Dependence of the lattice parameter a of La2AlRuO6 (P4/mmm) on pressure

For La2AlRuO6 (P4/mmm), the pressure yielding a lattice parameter a of 3.845 Å to within 0.001 Å is sought. PBEsol calculations with VASP 6.6.1 are used for this purpose. The accessible settings were limited to 0, 1.5, 3 and 4.5 GPa, and no intermediate values were considered.

The search is started at 0 GPa, where 3.853 Å is obtained. Because pressure usually shortens the lattice parameters and the current value was too high, 3 GPa was chosen for the next run, giving 3.835 Å. Linear estimation based on the last two runs gives a setting of about 1.3 GPa. The run at 1.5 GPa, the closest available, results in 3.844 Å. The result falls within the tolerance, and the search was terminated at this point.